### The biaxial strain in the (010) plane at which Cu2SiSe3 (Cc) reaches the density I was after

For Cu2SiSe3 (Cc), I searched for the biaxial strain in the (010) plane that sets its density to 5.21 g/cm³, within 0.01 g/cm³, using PET-OMat-S in UPET. Only the following settings could be computed: -2.4, -1.6, -0.8 and 0 %.

My first run, at 0 %, gives 5.10 g/cm³. So far the value was too low. It is well established that stretching a crystal usually lowers its density, so the next setting to try was −0.8 %, and it gave 5.15 g/cm³.

The linear estimate from the last two runs is about −1.76 %. The nearest setting I can use is −1.6 %, which gives 5.21 g/cm³. This is within the tolerance, so the search is over.

For completeness, here are all the runs described above, in the order I made them.

| strain (%) | density (g/cm³) |
|---|---|
| 0 | 5.10 |
| −0.8 | 5.15 |
| −1.6 | 5.21 |